## Screening crystals that contain titanium for a wanted density

Question: which of 11 crystals that contain titanium has a density of 6.7 g/cm³, within 0.3 g/cm³? The density is calculated for one candidate at a time, with PBEsol+D3(BJ) in GPAW 26.7.0. For each candidate the table gives the mean atomic mass, which is known beforehand.

```
candidate	mean atomic mass (u)
Ti3Al (P-6m2)	43
TiRh3 (Cu3Au type)	89
Ti3Ta (Fm-3m)	81
TiO (WC type)	32
TiW (Cmmm)	116
Ti3Si (Fm-3m)	43
TiAu (CsCl type)	122
TiSe (P4/nmm)	63
TiB2 (P6/mmm)	23
TiAl (WC type)	37
TiAu (P4/nmm)	122
```

For crystals that contain titanium, earlier results link a higher mean atomic mass with a higher density in most cases. Candidates are picked with this in mind. The first calculation, for Ti3Al, gives 4.5 g/cm³. To bring the value up, TiSe is chosen (mean atomic mass 63 u, higher). Result: 5.4 g/cm³. Drawing a straight line through the two latest points gives a mean atomic mass of roughly 92 u. TiRh3, with 89 u, is nearest and yields 11.0 g/cm³. Since the value is too high, a crystal with a lower mean atomic mass is chosen next. This is Ti3Ta, with 81 u, and it gives 8.5 g/cm³. Nothing found. The rule and the results so far put the wanted mean atomic mass between 63 u and 81 u. No candidate left untried lies in that window. Nearest was TiSe, at 5.4 g/cm³.